For TaWN2 (Pmm2), the share of N replaced by C is changed until the lattice parameter c is 5.042 Å, within 0.002 Å. All runs are done with MACE-MPA-0 in MACE 0.3.16. Only the values 0, 4.17, 8.33 and 16.67 % can be sampled in the calculations.

The search begins at 8.33 %, which gives 5.024 Å. This is too low. One run does not show which way to go, so a second run is made at 0 %. It gives 5.011 Å.

A linear estimate from the last two runs puts the target near 19.9 %. The closest setting is 16.67 %. It gives 5.041 Å. This value is close enough to the target. The search is complete after three runs.